The aim is to find, among 10 crystals that contain fluorine, a crystal whose formation energy is -2.577 eV/atom within 0.100 eV/atom. Each candidate is calculated in turn with optB88-vdW in SIESTA 5.4.2.

The following values of mean nearest-neighbour distance for the candidates come from earlier calculations.

| candidate | structure | mean nearest-neighbour distance (Å) |
|---|---|---|
| CdPbPF | P4/nmm | 2.661 |
| LiYH2F2 | R3m | 2.225 |
| BaSrF4 | R-3m | 2.534 |
| SrPbF4 | R-3m | 2.513 |
| YTaBr7F | P1 | 2.433 |
| CaCdBiF | P4/nmm | 2.726 |
| MgZnHF3 | Cmcm | 1.858 |
| CaCdPF | P4/nmm | 2.556 |
| TaBi2SbF2 | P-6m2 | 2.827 |
| CaZnBiF | P4/nmm | 2.611 |

For crystals that contain fluorine, earlier results show that the formation energy is mostly higher when the mean nearest-neighbour distance is larger, so the next candidate is chosen with that in mind. The search starts with LiYH2F2, which gives -2.197 eV/atom. That is too high, so a crystal with a smaller mean nearest-neighbour distance comes next: MgZnHF3, with 1.858 Å. It gives -2.550 eV/atom. This crystal is the one that was looked for, so the search ends here.